## KH (rock salt): solving for the strain along [111] under uniaxial stress at a wanted maximum zone-centre phonon frequency without LO shift

Calculations with optB88-vdW in CP2K 2026.2 were used to find the strain along [111] under uniaxial stress at which the maximum zone-centre phonon frequency without LO shift of KH (rock salt) is 489 cm⁻¹, within 1 cm⁻¹. There are no runs outside -2, -1, 0, +1 and +2 %, so intermediate settings cannot be checked.

First run, at 0 %: 493 cm⁻¹.

Above the target, and one run cannot tell which way to move. At -2 %: 505 cm⁻¹.

The last two runs, joined by a straight line, reach the target at roughly +0.7 %. At +1 %, the nearest possible setting, the result is 490 cm⁻¹.

The target was 489 cm⁻¹, and this result is within the tolerance, which ends the search.